**Finding the strain along [001] under uniaxial stress that gives Sc3Al2InN6 (C2) the wanted band gap**

For Sc3Al2InN6 (C2), we search for the strain along [001] under uniaxial stress that gives a band gap of 1.222 eV, within 0.010 eV. Each run uses rev-vdW-DF2 in CP2K. We take the structures from an earlier relaxation with r2SCAN. We pick the answer from -3, -2, -1 and 0 %, because those are the only settings we can run.

We start at 0 % and get 1.280 eV.
Our first run sits at an extreme setting, and its value comes out too high. Only settings on one side remain, so we try -1 % next, which gives 1.225 eV.
This meets the target of 1.222 eV within the tolerance, which ends the search after two runs.